Crystals of space group Fd-3m that contain oxygen: identification of a crystal with a target lattice parameter a

Target: a lattice parameter a of 10.46 Å, within 0.10 Å. Candidates: 13 crystals of space group Fd-3m that contain oxygen. Method: PBE in Quantum ESPRESSO, one candidate per run. Candidates and their known mean atomic masses:

| candidate | mean atomic mass (u) |
|---|---|
| V3O4 | 30.97 |
| La2Ti2O7 | 44.14 |
| Y2Ge2O7 | 39.55 |
| NaAlO2 | 20.49 |
| AlTlO2 | 65.84 |
| CsW2O6 | 66.29 |
| KAlO2 | 24.52 |
| CsAlO2 | 47.97 |
| Y2Ti2O7 | 35.05 |
| Ga2Ge2O7 | 36.06 |
| MnO2 | 28.98 |
| Pb2Sb2O7 | 69.99 |
| RbAlO2 | 36.11 |

Earlier results show that lattice parameters a of crystals of space group Fd-3m that contain oxygen mostly rise with their mean atomic masses. The choice of candidates follows this. For KAlO2, the first candidate, the calculated lattice parameter a is 8.08 Å. Below target. Next is AlTlO2, with a higher mean atomic mass (65.84 u). Result: 8.10 Å. The result falls short of the target. The next candidate has a higher mean atomic mass: Pb2Sb2O7 (69.99 u), which gives 10.88 Å. From a straight line through the two most recent results, the target lies at a mean atomic mass of about 69.36 u. The next run is therefore CsW2O6 (mean atomic mass 66.29 u), giving 10.44 Å. This is the required crystal. The search is complete after four runs.